Finding the strain along [100] under uniaxial stress at which BN (Fmm2) reaches a set maximum zone-centre phonon frequency without LO shift

I want the strain along [100] under uniaxial stress that brings the maximum zone-centre phonon frequency without LO shift of BN (Fmm2) to 1313 cm⁻¹, within 5 cm⁻¹, and I find it through rev-vdW-DF2 calculations in VASP. The workflow only runs at a fixed set of settings, so I can choose among -2.4, -1.2, 0, +1.2 and +2.4 % and no other values.

Starting at 0 %, I get 1342 cm⁻¹. The value is above the target. With a single run I cannot tell which direction lowers it, so I try +1.2 % next and get 1326 cm⁻¹. A linear estimate from the last two runs puts the target near +2.2 %, so I run at +2.4 %, the closest setting available. It gives 1311 cm⁻¹. This result is close enough to the target of 1313 cm⁻¹, and I end the search after three runs.